Here the search is over 16 crystals of space group Cm for a maximum zone-centre phonon frequency without LO shift of 661.1 cm⁻¹, allowing 20.0 cm⁻¹. The calculations are done one at a time with SevenNet-l3i5 in SevenNet. Here is the volume per atom for each candidate, taken from earlier calculations:

```
candidate     volume per atom (Å³)
Lu2AlGaO6                    12.03
CsRbGa6                      26.47
Ta2Nb4S15                    23.28
Al3In2CuO8                   11.39
AlGaIn2S5O                   19.98
AlGaIn3P5                    24.10
NaLiY2Te4                    30.70
Zn4CdCuO6                    13.04
ZrTa2CN2                     12.56
AlGaIn3N5                    14.00
Si4Ge3SnC2                   17.64
AlGaIn3As5                   27.19
MgZn2CdTe4                   32.45
Zn2CdNiO4                    13.42
GaInBiP                      29.51
Ca2MgCd2HgO6                 15.79
```

Earlier results for crystals of space group Cm suggest that a larger volume per atom usually goes with a lower maximum zone-centre phonon frequency without LO shift, and we use that to guide the choice. I started with AlGaIn3As5, whose maximum zone-centre phonon frequency without LO shift comes out as 323.1 cm⁻¹. The value is below the target. A crystal with a smaller volume per atom is needed, so I took AlGaIn3N5 (volume per atom of 14.00 Å³), and it gives 649.5 cm⁻¹. That is within tolerance, so this crystal is the answer to the search.